For TaVO5 (I4mm), the task is to tune the pressure until the density is 4.34 g/cm³ to within 0.01 g/cm³. The calculations were done with rev-vdW-DF2 in CP2K. The calculations can only be done at 0, 2, 4 and 6 GPa. Any answer has to come from that set.

I started at 6 GPa and got 4.54 g/cm³. As the value is too high and pressure raises the density, the search shifts to 2 GPa. That run gave 4.41 g/cm³. Drawing a straight line through the last two results puts the target at roughly −0.2 GPa. The closest available setting, 0 GPa, gives 4.35 g/cm³. That sits within the tolerance of the target, so no further runs are needed. Total: three runs.